**Sc3CoC4 (Immm): reaching a set mean nearest-neighbour distance by adjusting thickness of a film with (100) faces**

This part concerns Sc3CoC4 (Immm). Using SevenNet-0 calculations in SevenNet 0.13.0, I search for the thickness of a film with (100) faces at which its mean nearest-neighbour distance is 1.8434 Å, give or take 0.0030 Å. I can only run calculations at the following settings: 3.4, 5.1, 6.8 and 8.5 Å.

I started at 3.4 Å, which gives 1.7927 Å. First run: extreme setting, value too low. Remaining settings lie on one side. Run at 6.8 Å gives 1.8300 Å.

The change was in the right direction but too small. At 8.5 Å, further along, the result is 1.8429 Å. This meets the target: at 8.5 Å the result is 1.8429 Å, after three runs in total.